Which strain along the line at right angles to a shortest lattice vector under uniaxial stress gives SnBiSbTe4 (single layer) the film height we want?

For SnBiSbTe4 (single layer), which strain along the line at right angles to a shortest lattice vector under uniaxial stress gives a film height of 11.160 Å, within 0.009 Å? I find out by running PBE calculations in VASP. I can only run the calculations at 0, +1, +2 and +3 %, so the answer must be picked from these settings.

I begin with 0 %, which yields 11.227 Å. Too high on the first run, at a setting that cannot be pushed further: so the remaining candidates all lie on one side. The next run uses +1 % and gives 11.183 Å.

The direction is right but the step was not large enough. I continue to +2 % and obtain 11.140 Å. The search ends without a match. The target of 11.160 Å lies between the results for +1 % and +2 %, which are neighbours, yet both miss the tolerance. I report +2 % as the closest, with 11.140 Å. Interpolating linearly between the two gives about +1.5 %.